We search 12 crystals that contain antimony for an electronic permittivity of 4.3, within 0.2. Each candidate is calculated in turn with PBEsol in VASP. The minimum direct gap of each candidate is known from earlier calculations. The values are listed below.

<table>
<tr><th>candidate</th><th>structure</th><th>minimum direct gap (eV)</th></tr>
<tr><td>BSbO4</td><td>I-4</td><td>2.9</td></tr>
<tr><td>NaSrSb</td><td>half-Heusler</td><td>1.7</td></tr>
<tr><td>Rb2NbSbO6</td><td>Fm-3m</td><td>2.0</td></tr>
<tr><td>Al6SbAs3P2</td><td>P31m</td><td>1.7</td></tr>
<tr><td>ScAlSb2O6</td><td>R3m</td><td>3.1</td></tr>
<tr><td>Ca2InSbO6</td><td>P4/mmm</td><td>2.2</td></tr>
<tr><td>TaSbO5</td><td>Amm2</td><td>1.9</td></tr>
<tr><td>NaLi5Sb2</td><td>P3m1</td><td>1.4</td></tr>
<tr><td>NaSbO3</td><td>R-3</td><td>2.9</td></tr>
<tr><td>ScSbO4</td><td>I-4</td><td>3.6</td></tr>
<tr><td>Cs3Sb2Cl9</td><td>P321</td><td>2.2</td></tr>
<tr><td>NaSbN2</td><td>R-3m</td><td>2.0</td></tr>
</table>

Among crystals that contain antimony, earlier results link a larger minimum direct gap to a lower electronic permittivity in most cases. This guides the search.

First comes NaLi5Sb2. Its result is 8.3.

Since the result is too high, NaSbO3 comes next. Its minimum direct gap of 2.9 eV is larger. The calculation gives 3.3.

The result is too low. We turn to a smaller minimum direct gap and choose Ca2InSbO6 (2.2 eV). It yields 4.4.

Ca2InSbO6 gives 4.4, which meets the target of 4.3.